Target: density of states near the Fermi level of 0.419 states/eV per atom for SrNb2C2 (P2/m), within 0.009 states/eV per atom. Setting to vary: biaxial strain in the (010) plane. Calculations with r2SCAN in VASP 6.6.1. The available settings are -2, -1, 0, +1 and +2 %. Nothing in between can be run.

First calculation at 0 % gives 0.461 states/eV per atom. Too high. Probe at −1 % to find the direction. It gives 0.424 states/eV per atom. That is within the tolerance. We stop here.